Question: at which shear strain between [11-20] and [0001] does the mean nearest-neighbour distance of Sb2Te3 (R-3m) reach 3.023 Å, within 0.001 Å? Answered with r2SCAN+D3(BJ) calculations in the unnamed plane-wave code. Only the settings 0, +1.2, +2.4 and +3.6 % are open for runs.

Initial setting 0 % gives 3.030 Å. With the first run at one end of the range and its value too high, there is only one direction left to search. +1.2 % comes next and yields 3.027 Å.

A straight line through the last two runs reaches the target at about +2.8 %. Nearest available setting: +2.4 %, giving 3.023 Å. This is within the tolerance, so the search ends.

The full set of runs follows, in order of execution.

| strain (%) | mean nearest-neighbour distance (Å) |
|---|---|
| 0 | 3.030 |
| 1.2 | 3.027 |
| 2.4 | 3.023 |